An ionisation energy of 5.599 eV, within 0.050 eV, is the target for a search among 8 films with (100) faces. Each candidate is calculated in turn with PBEsol in GPAW.

The table below lists the band gap of each candidate, taken from earlier calculations.

```
candidate	crystal structure	film	band gap (eV)
Cd2Hg3Te4Se(100)	Imm2	9.1 Å	0.89
SrBrF(100)	P4/nmm	10.5 Å	4.27
Si2Ge3Sn(100)	I-4m2	4.0 Å, H-capped	1.39
K2MgCl4(100)	I4/mmm	7.4 Å	4.24
Mg10Zn3Sn2O15(100)	–	13 Å, Sn at the surface	0.91
Ga2In3Sb5(100)	C2	20.1 Å	0.55
CsHF2(100)	I4/mcm	15.3 Å	6.41
Ag2S(100)	Cmcm	4.7 Å	2.04
```

A trend is known from earlier results for films with (100) faces: a larger band gap mostly goes with a higher ionisation energy. It is applied here to guide the choice.

A value of 6.041 eV is calculated for the first candidate, K2MgCl4(100). A smaller band gap is sought because the last value is too high. The candidate Ag2S(100) (2.04 eV) is taken and gives 5.593 eV. This is the crystal that was looked for. The search is concluded after two runs.